We want the biaxial strain in the (100) plane that brings the maximum atomic spin moment of VCrO4 (P-42_1m) to 2.450 μB. A deviation of up to 0.004 μB is accepted. The runs use PBE, in SIESTA 5.4.2. Only a fixed set of settings is allowed: -2.4, -1.2, 0, +1.2 and +2.4 %.

A first calculation at 0 % gives 2.413 μB. The result lies below the target, and one run gives no direction. So we also run at -2.4 %, which gives 2.366 μB.

A straight line through the last two runs reaches the target at about +1.9 %. The nearest setting available is +2.4 %. It gives 2.458 μB. Since the target falls between the values at 0 % and +2.4 %, we pick +1.2 % next. It yields 2.436 μB. Settings +1.2 % and +2.4 % sit next to each other. Their results lie either side of 2.450 μB. Neither falls within the tolerance. The best available is +2.4 %, at 2.458 μB. Drawing a line between the two results gives about +2.0 %.